Suppose we need the c-axis lattice thermal conductivity at 300 K of Al3AsP2 (I-4m2) to be 30.8 W/(m K), within 0.1 W/(m K). Calculations with PET-OMat-S in UPET tell us which biaxial strain in the (110) plane achieves this. Calculations are available only at the following settings: -0.5, 0, +0.5 and +1 %.

At 0 %, the first run gives 31.4 W/(m K). Being above the target, this result calls for a second run to find the trend. At +0.5 % we obtain 31.2 W/(m K). The last step went the right way but not far enough, so we go on to +1 %, which gives 30.6 W/(m K). The search ends without a match. The target of 30.8 W/(m K) lies between the results for +0.5 % and +1 %, two neighbouring settings, yet neither is close enough. Of the two, +1 % comes nearest, with 30.6 W/(m K). Interpolating linearly between them places the target at roughly +0.83 %.

Each run mentioned above appears in the table that follows, listed in the sequence in which it was made.

```
strain (%),c-axis lattice thermal conductivity at 300 K (W/(m K))
0,31.4
0.5,31.2
1,30.6
```